We want to know at which biaxial strain in the (001) plane the density of TaAl3 (I4/mmm) comes to 7.04 g/cm³, allowing 0.02 g/cm³ either way. HSE06 calculations in the unnamed plane-wave code will tell us. The available runs cover -1, 0, +1 and +2 %, and no other settings.

At 0 %, the first calculation gives 6.93 g/cm³. At this point the result is too low, and stretching a crystal usually lowers its density. The search therefore continues with -1 %, which yields 7.05 g/cm³.

This lies within the tolerance of the target, so no further runs are needed. For exactly 7.04 g/cm³, interpolating between the runs gives a setting of about -0.92 %.